At which pressure does the maximum atomic spin moment of Mn2CoNiSb2 (R3m) reach 3.45 μB, within 0.01 μB? Answered by PW91 calculations in SIESTA. Before these runs, each structure was relaxed with PBEsol. The settings are limited to 0, 3, 6 and 12 GPa.

The first setting, 12 GPa, gives 3.30 μB. With the first run at an end of the range and its value too low, only one direction is left. Running 6 GPa gives 3.36 μB.

A straight line through the last two runs reaches the target near -3.0 GPa. The nearest available setting is 0 GPa, which gives 3.45 μB. This is within tolerance, and the search ends after three runs.